### Volume per atom of Al6Co2RhRu3 (Cm) versus biaxial strain in the (001) plane: search for a target value

Runs with PET-OMat-S in UPET 0.3.1 determine at which biaxial strain in the (001) plane the volume per atom of Al6Co2RhRu3 (Cm) comes to 12.75 Å³, within 0.03 Å³. Runs can be made at -3.6, -2.4, -1.2 and 0 % and at no other settings.

We start at -3.6 % and obtain 12.31 Å³.
As the value is too low and stretching a crystal usually gives it more volume, the next run uses -1.2 %. The result is 12.73 Å³.
The result is within tolerance, which ends the search after two runs.